Volume per atom of Al2Au (antifluorite) as a function of strain along [111] under uniaxial stress

The aim is to find the strain along [111] under uniaxial stress at which the volume per atom of Al2Au (antifluorite) equals 18.40 Å³ to within 0.01 Å³. Calculations were performed with LAK in VASP 6.6.1. Within this data set, the setting takes the values -1, -0.5, 0, +0.5 and +1 % only.

At 0 %, the first calculation yields 18.35 Å³. It is known that stretching a crystal usually gives it more volume. As the value so far is too low, the next run used +0.5 % and yielded 18.39 Å³. This is within the tolerance, and the search ends after two runs.